## Finding the biaxial strain in the (100) plane that gives AlGaB2N4 (Cm) a desired density

For AlGaB2N4 (Cm), we searched for the biaxial strain in the (100) plane that brings the density to 4.60 g/cm³, allowing a deviation of 0.01 g/cm³, using r2SCAN+D3(BJ) as implemented in VASP 6.6.1. Runs are available at -3, -2, -1 and 0 % and at no other settings.

A first run at -2 % returns 4.53 g/cm³. The value so far is too low. Since stretching a crystal usually lowers its density, the next run moved to -3 %, which gave 4.60 g/cm³. This is within the tolerance of the target value, so the search ends here after two runs.